Matching a given band gap among films that contain gallium

Calculations with r2SCAN in VASP are used to identify, among 13 films that contain gallium, a crystal with a band gap of 2.216 eV, within 0.090 eV. Candidates are taken one at a time.

The table below lists the mean nearest-neighbour distance of each candidate as obtained in earlier calculations.

```
candidate,crystal structure,film,mean nearest-neighbour distance (Å)
Ga3As2P(010),Imm2,5.9 Å,2.39
GaP(001),rock salt,10.2 Å,2.47
GaIn2SbAs2(010),Imm2,6.4 Å,2.57
AlGa4P5(11-20),R3m,5.8 Å,2.33
Al3GaIn2As3P3(010),Cm,6.1 Å,2.39
Al2GaAs3(11-20),P3m1,6.0 Å,2.44
Ga4InP5(010),Cm,3.9 Å,2.30
GaIn2P3(010),Imm2,6.1 Å,2.45
Ga3Sb2P(100),Imm2,4.2 Å,2.41
GaIn2Sb2As(010),Imm2,13.3 Å,2.63
Ga2In3P5(100),I-4m2,6.0 Å,2.45
Ga2Cu(001),P4/mmm,11.5 Å,2.60
ScGaN2(11-20),P3m1,10.1 Å,1.95
```

Among films that contain gallium, earlier calculations indicate that those with a larger mean nearest-neighbour distance generally have a smaller band gap, and the selection was made on this basis.

1. GaIn2SbAs2(010) is calculated first and gives 0.478 eV.
2. Since the result is too low, Ga4InP5(010) is chosen next for its smaller mean nearest-neighbour distance of 2.30 Å. Its calculated value is 2.160 eV.

This crystal is therefore the one sought.